Calculations with PET-MAD-S 1.6 in UPET 0.3.1, made for one candidate at a time, are used to identify which of 12 crystals that contain silicon has a maximum zone-centre phonon frequency without LO shift of 552 cm⁻¹, within 7 cm⁻¹. The following table lists the bulk modulus of each candidate, known from earlier calculations.

```
candidate   structure  bulk modulus (GPa)
TiSi             Pnma                 137
ZrTiV2Si4        Pmmm                 135
FeSi            P2_13                 216
CdAg2SiSe4        I-4                  51
WMoSiN           Pmm2                 250
TaVSi2           R-3m                 152
Si4GeSn3           P2                  62
TiSi2C3        P6_3mc                 190
Y5Si3Ge      P6_3/mcm                  63
Si9Ge5            R3m                  81
WSiGe            Cmcm                 190
PtIrSi2        P2_1/m                 175
```

For crystals that contain silicon, earlier results indicate that the maximum zone-centre phonon frequency without LO shift is mostly higher where the bulk modulus is higher. This trend guides the choice. The search starts with WSiGe, whose maximum zone-centre phonon frequency without LO shift is found to be 373 cm⁻¹. The value is below the target. Moving to a higher bulk modulus, the search turns to WMoSiN (250 GPa), which gives 556 cm⁻¹. That crystal meets the target of 552 cm⁻¹, and the search stops here.